The task is to find the biaxial strain in the (001) plane at which ZnPt (P4/mmm) has a Fermi velocity of 11.310 ×10⁵ m/s, to within 0.020 ×10⁵ m/s. The calculations use PBE in GPAW 26.7.0. The calculations can be set up for the following settings and no others: -0.5, 0, +0.5 and +1 %.

A first run at 0 % returns 11.043 ×10⁵ m/s.

Too low, but a single point does not tell the direction. The second run, at +1 %, gives 11.309 ×10⁵ m/s. This meets the target of 11.310 ×10⁵ m/s within the tolerance, and the search stops.